Finding the share of C replaced by Si that gives C (diamond) a target volume per atom

The question here is at which share of C replaced by Si the volume per atom of C (diamond) reaches 17.38 Å³, within 0.70 Å³, and we answer it with PBEsol calculations in VASP 6.6.1. Only the settings 0, 25, 50, 87.5 and 100 % are available for runs, so the search is limited to these.

The first run, at 25 %, gives 7.95 Å³.

Because the result is too low and the trend is not yet known, a second calculation follows at 50 %, with 10.35 Å³.

That moved in the right direction without reaching the target, so we continue to 87.5 % and get 17.19 Å³.

That is close enough to the target of 17.38 Å³, and no further runs are needed.